This memo sets out a search among 10 films that contain tin for a surface energy of 0.82 J/m² within 0.02 J/m², calculating one candidate at a time with PBE in VASP 6.6.1. Previous calculations provide the mean nearest-neighbour distance for each candidate, as follows.

| candidate | crystal structure | film | mean nearest-neighbour distance (Å) |
|---|---|---|---|
| CoSn2(101) | I4/mcm | 4.2 Å | 2.63 |
| CuAgAu2Sn2(100) | Immm | 6.1 Å | 2.73 |
| SrSnO3(100) | Pnma | 11.6 Å | 2.14 |
| MgSnN2(11-20) | P-6m2 | 3.7 Å | 2.10 |
| MgSnO3(0001) | R-3 | 19.0 Å | 2.04 |
| Si5SnC2(010) | Cm | 3.6 Å | 1.95 |
| CuAuSnBi(11-20) | P3m1 | 6.7 Å | 2.71 |
| CdSnBiP(11-20) | R3m | 8.9 Å | 2.62 |
| La3Sn(111) | Cu3Au type | 8.7 Å | 3.42 |
| Rb2SnF6(10-10) | P-3m1 | 16.1 Å | 2.22 |

Past results for films that contain tin suggest that a larger mean nearest-neighbour distance mostly means a lower surface energy, and this is used to guide the search.

1. First candidate: CdSnBiP(11-20), giving a surface energy of 0.39 J/m².
2. This is below the target, so a crystal with a smaller mean nearest-neighbour distance was chosen next: Si5SnC2(010), whose mean nearest-neighbour distance is 1.95 Å. It gives 0.82 J/m².

The result lies within tolerance of the target of 0.82 J/m², so the search closes with this crystal.